At which biaxial strain in the (0001) plane does the volume per atom of Al7Sb3As4 (R3m) reach 26.717 Å³, within 0.030 Å³? We answer this with PBE calculations in VASP. The available settings are -0.5, 0, +0.5 and +1 %. Runs at any other setting are not possible.

The first run, at +0.5 %, gives 26.534 Å³.

So far the result is too low. Because stretching a crystal usually gives it more volume, the next setting is +1 %. It gives 26.733 Å³. It is within the tolerance. So two runs were enough to reach the target.